Sought: which of 9 crystals of two elements has a longitudinal speed of sound of 5.8 km/s, within 0.2 km/s. The longitudinal speed of sound is calculated with PBEsol in GPAW, one candidate at a time.

The candidates and their mean nearest-neighbour distance, taken from earlier calculations:

| candidate | structure | mean nearest-neighbour distance (Å) |
|---|---|---|
| Si7Ge | Amm2 | 2.3594 |
| BaS2 | C2/c | 2.4548 |
| GaAs | zinc blende | 2.4640 |
| MoO3 | ReO3 type | 1.8924 |
| CdTe | wurtzite | 2.8009 |
| NbAs | I4_1md | 2.6019 |
| ScSb | rock salt | 2.8985 |
| Li2S | Pnma | 2.4272 |
| LuS | rock salt | 2.6557 |

Earlier results for crystals of two elements show that those with a larger mean nearest-neighbour distance mostly have a lower longitudinal speed of sound. This was used to guide the choice. The first candidate is Li2S, with a longitudinal speed of sound of 6.6 km/s. The value lies above the target. A larger mean nearest-neighbour distance is therefore sought, and NbAs, at 2.6019 Å, gives 6.1 km/s. A straight line through the last two results puts the target at a mean nearest-neighbour distance of about 2.7067 Å. Of those left, LuS comes nearest (2.6557 Å) and gives 4.4 km/s. Between 2.6019 Å and 2.6557 Å is where the mean nearest-neighbour distance of the wanted crystal is expected to lie, according to the results obtained and the rule followed. No untried candidate is found there, so the search is ended without a match. Of the crystals computed, NbAs came closest, at 6.1 km/s. In total, three runs were made.